Crystals of space group P-3m1 selected by their volume per atom

We ask which of 9 crystals of space group P-3m1 has a volume per atom of 9.45 Å³, within 0.90 Å³. The volume per atom is calculated with PBE in the unnamed plane-wave code, one candidate at a time.

Each candidate's mean atomic mass, known beforehand, appears in the table below.

| candidate | mean atomic mass (u) |
|---|---|
| Te2Br3 | 99 |
| Li2B3 | 9 |
| Zr2PbO | 101 |
| Mg5CdTe6 | 83 |
| Zn3Se2 | 71 |
| Al3NiPd2 | 59 |
| Ge2Br3 | 77 |
| Na2Pd | 51 |
| Ti2RuC3 | 39 |

For crystals of space group P-3m1, earlier results indicate that the volume per atom is mostly larger where the mean atomic mass is higher. This relation helps in choosing which candidate to try.

We begin with Na2Pd, for which the calculation gives 22.89 Å³. This is too high, so a crystal with a lower mean atomic mass is chosen next: Li2B3, with a mean atomic mass of 9 u. It gives 8.30 Å³. This is too low, so a crystal with a higher mean atomic mass is chosen next: Ti2RuC3, with a mean atomic mass of 39 u. It gives 10.07 Å³. Since this result falls within the tolerance, this is the crystal that was sought, found after three runs.